The task is to find the strain along [0001] under uniaxial stress at which the minimum direct gap of Al2O3 (R-3c) reaches 6.59 eV, within 0.04 eV. We answer it with r2SCAN calculations in GPAW. The crystal structures had been relaxed beforehand with a different method, PBE. Calculations are available only at 0, +1.5, +3 and +4.5 %, so the answer has to be chosen from among these settings.

We begin at +1.5 % and obtain 6.67 eV.
That lies above the target. To learn which way to move, we add a run at +4.5 %, which gives 6.29 eV.
Since the results at +1.5 % and +4.5 % bracket the target, we choose +3 %, which lies between them, and obtain 6.49 eV.
The target of 6.59 eV lies between the results for +1.5 % and +3 %, which are neighbouring settings, yet neither result is within the tolerance. The closer of the two is +1.5 %, with 6.67 eV, and a straight line between the two results reaches the target at about +2.2 %.

Taken together, the runs described so far are these, listed in the order in which they were performed:

```
strain (%)  minimum direct gap (eV)
1.5                            6.67
4.5                            6.29
3                              6.49
```